You wanted to know what biaxial strain in its plane brings the mean nearest-neighbour distance of Ca2CuBr2O2 (single layer) to 2.349 Å, give or take 0.001 Å. I ran LDA calculations in SIESTA 5.4.2 to find out. The set-up only allows runs at 0, +0.8, +1.6 and +2.4 %, so I can't check any intermediate values.

I started at 0 %, which gave 2.343 Å.

Because stretching a crystal usually moves its atoms apart, a value that is too low tells you which side of the range to search. I therefore went to +1.6 % and got 2.349 Å.

That falls within the tolerance, so no further runs were needed.